The aim is to find the strain along [110] under uniaxial stress at which the minimum direct gap of K2SnCl6 (Fm-3m) reaches 2.266 eV, within 0.004 eV. This is determined by calculations with PBEsol in VASP. The setting can take only the values -2.25, -1.5, -0.75 and 0 %, and no others are available for calculation.

A first calculation at 0 % gives a value of 2.353 eV. At the limit of the range the value obtained was higher than required. The search therefore moves inward to -0.75 %, for which the calculation gives 2.327 eV. The straight line through the two most recent points crosses the target at about -2.51 %. A run at -2.25 %, the nearest available setting, gives 2.267 eV. This satisfies the tolerance. In total the search comprised three runs.

The table below lists each run in the sequence in which it was performed.

```
strain (%)  minimum direct gap (eV)
0                             2.353
-0.75                         2.327
-2.25                         2.267
```